What biaxial strain in the (001) plane gives In3As2P (Imm2) a mean nearest-neighbour distance of 2.5821 Å, within 0.0010 Å? PBEsol calculations in SIESTA provide the answer. Calculations are available only at -1.6, -0.8, 0, +0.8 and +1.6 %.

The search starts at 0 %, which gives 2.5887 Å.

-0.8 % comes next and gives 2.5825 Å. It was chosen because the value so far is too high and stretching a crystal usually moves its atoms apart.

That lies close enough to the target of 2.5821 Å, and the search stops here.